The aim was to find the thickness of a film with (0001) faces at which the band gap of SiO2 (P3_221) reached 3.66 eV, within 0.01 eV. This was determined by calculations with PBE in CP2K 2026.2. At no setting other than 5.5, 7.3, 9.1 and 10.9 Å was a run possible.

At 10.9 Å, the starting point, the result was 3.96 eV. At the outermost setting, the first run had returned a value above the target. The search continued on the one remaining side with 7.3 Å, which gave 3.81 eV. Since the previous step had not gone far enough, the next run went on to 5.5 Å. It gave 3.66 eV. The target of 3.66 eV was thereby met within the tolerance, and the search ended after three runs.